## Selecting from films with (0001) faces by ionisation energy

The question is which of 12 films with (0001) faces reaches an ionisation energy of 5.01 eV, with a tolerance of 0.20 eV. Candidates are calculated individually with PBEsol in VASP. The calculations use geometries relaxed earlier with PBE. Earlier calculations provide the band gap of all candidates. They are collected in the table below.

| candidate | crystal structure | film | band gap (eV) |
|---|---|---|---|
| LiTaO3(0001) | R-3 | 19.3 Å | 4.42 |
| Li3Bi(0001) | P6_3/mmc | 8.5 Å | 0.93 |
| Ge5S4O6(0001) | – | 10 Å, S at the surface | 1.11 |
| K3P(0001) | P6_3/mmc | 5.1 Å | 0.28 |
| Sc2O3(0001) | R-3c | 4.8 Å | 2.52 |
| ScInO3(0001) | R-3 | 19.4 Å | 2.74 |
| Sn3N4(0001) | P6_3/m | 3.5 Å | 1.13 |
| SiO2(0001) | P3_221 | 7.3 Å | 3.38 |
| LaCl3(0001) | P6_3/m | 8.8 Å | 3.70 |
| GeO2(0001) | P3_221 | 5.8 Å | 1.83 |
| SnO2(0001) | P3_221 | 10.6 Å | 1.74 |
| Al2O3(0001) | R-3c | 4.4 Å | 3.39 |

Among films with (0001) faces, a larger band gap has mostly gone with a higher ionisation energy in earlier results. The choice of candidates follows this trend.

1. K3P(0001) is calculated first and gives 2.10 eV.
2. The result is too low, so the next candidate has a larger band gap: Sc2O3(0001), at 2.52 eV. It gives 3.98 eV.
3. On a linear estimate, the target corresponds to a band gap of about 3.75 eV. Among the candidates not yet tried, LaCl3(0001) is closest with 3.70 eV. Its result is 7.20 eV.
4. Fitting a straight line to the last two points gives a target band gap near 2.90 eV. ScInO3(0001), with 2.74 eV, is the nearest candidate left and gives 6.13 eV.

No remaining candidate has a band gap between 2.52 eV and 2.74 eV, which is where the results and the search rule place the wanted crystal. The search therefore ends without a match after four runs. Of the crystals computed, Sc2O3(0001) came closest, with 3.98 eV.